Using PBE in SIESTA 5.4.2, we will search for the biaxial strain in the (111) plane at which the mean nearest-neighbour distance of LiH (rock salt) comes to 1.9811 Å, allowing a deviation of 0.0020 Å. For this question, the allowed settings are -3.6, -2.4, -1.2 and 0 %. A run at any other setting is not possible.

At 0 %, the first run comes out at 2.0138 Å. So far the value is too high. Since stretching a crystal usually moves its atoms apart, the next setting should lie on the side this points to, so we try -2.4 %. It gives 1.9823 Å. Here the result matches the target of 1.9811 Å within the tolerance, and the search ends.